Goal: pick, from 10 crystals of space group I-42m, a crystal with a formation energy of −0.7184 eV/atom within 0.0900 eV/atom. The formation energy comes from PBE runs in CP2K, one candidate at a time. Each candidate's mean atomic mass is already known and appears below.

| candidate | mean atomic mass (u) |
|---|---|
| ZrAl2PbSe6 | 83 |
| ScAlIn2N4 | 45 |
| La2CrO6 | 47 |
| LuYAl2O6 | 41 |
| TlAg2AsO4 | 70 |
| LaSc2BiO6 | 53 |
| Ba6SiGeO10 | 60 |
| NaLaRu2O6 | 46 |
| SrCaTa2O6 | 59 |
| Li3PTe4 | 70 |

Within crystals of space group I-42m, a higher mean atomic mass mostly means a higher formation energy, as earlier results show. This trend steers the selection.

The first calculation, for Ba6SiGeO10, returns a formation energy of −2.6510 eV/atom.

The value undershoots, so we select ZrAl2PbSe6, whose mean atomic mass of 83 u is higher. This gives −0.5977 eV/atom.

That is too high, so the next candidate has a lower mean atomic mass: TlAg2AsO4, at 70 u. It gives −0.7156 eV/atom.

This crystal satisfies the target of −0.7184 eV/atom within the tolerance, and the search closes after three runs.